The task is to find, among 15 crystals that contain titanium, a crystal with a density of 10.319 g/cm³, within 0.200 g/cm³. Each candidate is calculated in turn with MACE-MPA-0 in MACE.

For every candidate, the mean atomic mass is already known and listed here.

```
candidate    structure  mean atomic mass (u)
TiSiSn2O8         Cmm2                  36.8
Zr2HfTiO8         C2/m                  44.7
Zr4HfTiN6           Pm                  56.3
Ba2ZrTiO6         Amm2                  51.0
ZrTiSe4           C2/m                  75.8
TiGaO3             R3c                  33.1
Ti12In2SiSn      P-6m2                  59.4
TiIrSi           P-62m                  89.4
HfTiPb2O6         Amm2                  73.7
Ba2TiTaO6       P4/mmm                  59.9
TiIn              R-3m                  81.3
Ti2NbMoC4         Cmm2                  41.6
SrTiAl2O6          R32                  28.5
TiV            WC type                  49.4
ZrTiGe           P-62m                  70.6
```

Earlier results for crystals that contain titanium show that those with a higher mean atomic mass mostly have a higher density. We use this to guide the choice.

Our first calculation is for Ti12In2SiSn, and it gives a density of 5.681 g/cm³.

We need to go up, so we try a higher mean atomic mass: TiIrSi at 89.4 u, which gives 10.207 g/cm³.

That matches the target of 10.319 g/cm³, so this is the crystal we were looking for, found after two runs.